Task: find which of 11 crystals that contain indium has an effective electron mass of 0.46 mₑ, within 0.03 mₑ. Effective electron mass calculated one candidate at a time with PBE in GPAW. Structures relaxed beforehand with PBEsol. Earlier calculations give the following band gap for the candidates.

| candidate | structure | band gap (eV) |
|---|---|---|
| AlGa6InO12 | P1 | 2.21 |
| Al3Ga2InAs3P3 | P1 | 1.16 |
| Al3InCd2Se8 | C2 | 1.75 |
| VInO3 | R-3 | 2.20 |
| Al3Ga2InAs4P2 | P1 | 0.99 |
| Al2In3BSb3P3 | P31m | 0.42 |
| GaInS3 | R32 | 0.47 |
| InB3N4 | P-43m | 3.45 |
| ScInN2 | P2/m | 1.61 |
| AlGaIn2N4 | Cm | 0.70 |
| ScZn2GaIn2O8 | Pm | 1.64 |

Among crystals that contain indium, those with a larger band gap have mostly had a larger effective electron mass in earlier results, so the search uses band gap as a guide. GaInS3 first. Result 0.08 mₑ. Below target, so larger band gap next: Al3Ga2InAs4P2, band gap 0.99 eV, gives 0.10 mₑ. To bring the result up, ScInN2 is calculated next, with a larger band gap of 1.61 eV. It gives 0.45 mₑ. This crystal fits. No further candidates checked.